# Finding the strain along [110] under uniaxial stress that gives TiSnPb2O6 (P4mm) a chosen density

Calculations with PET-MAD-S 1.6 in UPET 0.3.1 are used to find out at which strain along [110] under uniaxial stress the density of TiSnPb2O6 (P4mm) equals 8.413 g/cm³, within 0.005 g/cm³. Only the following settings are available for runs: -1.2, 0, +1.2 and +2.4 %.

We begin at 0 % and obtain 8.487 g/cm³.

Because stretching a crystal usually lowers its density, a result that is too high points toward +2.4 %. Running at +2.4 %, we obtain 8.414 g/cm³. We have reached the target of 8.413 g/cm³ within the tolerance, which ends the search.